### Finding the biaxial strain in the (001) plane that gives Zr3HfO8 (P-4m2) a chosen band gap

The band gap of Zr3HfO8 (P-4m2) is to be brought to 4.21 eV, within 0.02 eV, by choosing the biaxial strain in the (001) plane. PBEsol calculations in Quantum ESPRESSO 7.5 are used. Calculations are available only at -2, -1, 0, +1 and +2 %.

The first run is made at 0 %. The result is 4.10 eV. The result is too low. A second run at −1 % shows the direction. It gives 4.16 eV. A linear estimate from the last two runs puts the target near −1.8 %. The closest setting is −2 %, which gives 4.20 eV. This is close enough to the target. The search took three runs in all.